## Tuning Na2HgO2 (I4/mmm) to a chosen density by varying the biaxial strain in the (001) plane

Our aim is a density of 5.96 g/cm³ for Na2HgO2 (I4/mmm), within 0.02 g/cm³. The setting to vary is the biaxial strain in the (001) plane, and each run is a PBE+D3 calculation in CP2K. Runs can be done at -4.5, -3, -1.5 and 0 %, but not at any setting in between or beyond.

Our starting point is 0 %, which gives 5.80 g/cm³. Physics helps here: stretching a crystal usually lowers its density. As the current value is too low, we move to -3 %. The result is 6.12 g/cm³. A linear estimate from the last two runs points to about -1.5 %. We use -1.5 %, the nearest setting we can run, and obtain 5.96 g/cm³. That meets the target of 5.96 g/cm³. The search is complete after three runs.